**Finding the share of Si replaced by Ge that gives PdPt2IrSi4 (Pm) a chosen lattice parameter c**

Which share of Si replaced by Ge gives PdPt2IrSi4 (Pm) a lattice parameter c of 5.991 Å, within 0.003 Å? To find out, we calculate the lattice parameter c with PBEsol in VASP 6.6.1 at several settings. Only the settings 0, 6.25, 12.5 and 25 % are open to calculation, and no values in between can be tried.

At 12.5 %, the starting point, the result is 6.006 Å. The value is too high, but from one run we cannot tell the direction. So we try 25 %, which gives 6.026 Å.

That step moved us away from the target. We therefore try 6.25 %, on the other side, and obtain 5.992 Å. This result lies within the tolerance, which completes the search.